Candidates among crystals of space group P1 that contain germanium with a prescribed transverse speed of sound

Among 12 crystals of space group P1 that contain germanium, a crystal with a transverse speed of sound of 2.565 km/s, within 0.080 km/s, is sought. Calculations with PET-OMat-S in UPET 0.3.1 are carried out for one candidate after another. Known values of the mean atomic mass for the candidates are given in the following table.

| candidate | mean atomic mass (u) |
|---|---|
| Si20Ge2SnPb | 43.04 |
| Si8Ge3Sn | 46.77 |
| HfSi4GeN8 | 33.97 |
| BeCu2GeTe3Se | 83.81 |
| SiGe2Pb | 95.14 |
| Si3Ge2SnPb2C4 | 67.56 |
| Mg3Si2Ge2SnN8 | 31.57 |
| Mg4SiGeSn2N8 | 34.21 |
| Mg3ZnGe2Sn2N8 | 39.56 |
| MgZnSiGeN4 | 30.80 |
| MgZnGeSnN4 | 42.13 |
| Ni2PtRuSi2Ge2 | 76.87 |

Among crystals of space group P1 that contain germanium, a higher mean atomic mass has mostly been found together with a lower transverse speed of sound in earlier results, and the selection was guided accordingly.

For the first candidate, HfSi4GeN8, a value of 4.121 km/s is found.

Since the value is too high, a candidate with a higher mean atomic mass is chosen. Ni2PtRuSi2Ge2 (76.87 u) gives 2.606 km/s.

The target of 2.565 km/s is matched within the tolerance by this crystal, and the search was closed after two runs.